**Which of the crystals that contain cobalt has the wanted mean nearest-neighbour distance**

Target: mean nearest-neighbour distance equal to 2.5046 Å within 0.0100 Å, among 11 crystals that contain cobalt. Method SevenNet-0, code SevenNet 0.13.0, one candidate per run. Mean atomic mass is available for all candidates beforehand:

| candidate | structure | mean atomic mass (u) |
|---|---|---|
| Hf2CoNi3Si4 | C222 | 70.4 |
| FeCoPdIr | Pmmm | 103.4 |
| Co2NiRuSi4 | R-3m | 48.7 |
| CoNiCu | I4mm | 60.4 |
| CoTe2 | Pa-3 | 104.7 |
| CoAg | WC type | 83.4 |
| TiMnCo | Imma | 53.9 |
| Co5Pd3 | Amm2 | 76.7 |
| CoNi2 | fluorite | 58.8 |
| CoCuAuPt | Pmm2 | 128.6 |
| Co7Cu2Ag3 | P3m1 | 71.9 |

In crystals that contain cobalt, the mean atomic mass and mean nearest-neighbour distance have mostly moved together in earlier results: a higher mean atomic mass, a larger mean nearest-neighbour distance. That is used to pick the next candidate.

First candidate: CoAg, with a mean nearest-neighbour distance of 2.7093 Å.

Too high. Moving to a lower mean atomic mass, I ran Co2NiRuSi4 (mean atomic mass 48.7 u) and got 2.4238 Å.

A linear estimate through the last two runs gives about 58.5 u in mean atomic mass. The closest candidate not yet run is CoNi2, at 58.8 u. It gives 2.3309 Å.

CoNi2 breaks the expected trend, which shows that mean atomic mass does not account for everything. Since the value is too low, a higher mean atomic mass is needed. Co5Pd3, with 76.7 u, gives 2.5026 Å.

This crystal meets the target within the tolerance. Total: four runs.